The task is to find, among 14 crystals of three elements, one with a mean nearest-neighbour distance within 0.040 Å of 1.627 Å. Each candidate requires a separate rVV10 calculation in the unnamed plane-wave code.

The mean atomic mass of each candidate is already known and is listed below.

| candidate | structure | mean atomic mass (u) |
|---|---|---|
| CaCdO2 | P4/mmm | 46 |
| GeSb2S4 | R-3m | 63 |
| ZrTiS6 | Pm | 41 |
| ZrSn3Te8 | P-3m1 | 122 |
| ZnSiSe3 | Cm | 66 |
| SnPbO2 | Pmm2 | 89 |
| GePbSe2 | Pmc2_1 | 109 |
| TiNbSe | P4/nmm | 73 |
| ZrTiSe4 | P2/m | 76 |
| AlB2N3 | R32 | 15 |
| Cu2ReCl6 | R-3 | 58 |
| Sb2P2S3 | R-3m | 57 |
| WTeSe | P6_3mc | 130 |
| AlAuCl4 | R-3m | 61 |

For crystals of three elements, earlier results indicate that the mean nearest-neighbour distance is mostly larger where the mean atomic mass is higher. The search uses this as a guide.

Starting with GePbSe2, the calculated mean nearest-neighbour distance is 2.676 Å.

The value is above the target, which calls for a lower mean atomic mass. AlB2N3, at 15 u, gives 1.536 Å.

The result falls short of the target. The next candidate has a higher mean atomic mass: ZrTiS6 (41 u), giving 2.323 Å.

Outcome after three runs: no match. Expected range of mean atomic mass, from the results and the search rule: 15 u to 41 u. Untried candidates in this range: none. Closest result: AlB2N3, at 1.536 Å.